The question was at which biaxial strain in the (110) plane the volume per atom of HfC (rock salt) reached 12.46 Å³, within 0.02 Å³. We answered it with PBE calculations in VASP 6.6.1. Runs were possible only at -1, -0.5, 0, +0.5 and +1 %.

At 0 %, the first run gave 12.54 Å³. The current value was too high. The next step followed from the fact that stretching a crystal usually gives it more volume. We chose −1 %. It gave 12.36 Å³. A linear estimate put the target at about −0.44 %. The next run used −0.5 %, the nearest setting. Result: 12.45 Å³. This was within the tolerance. The search stopped.

For reference, every run is listed below in the order it was made.

\begin{tabular}{lr}
\hline
strain (\%) & volume per atom (Å³) \\
\hline
0 & 12.54 \\
-1 & 12.36 \\
-0.5 & 12.45 \\
\hline
\end{tabular}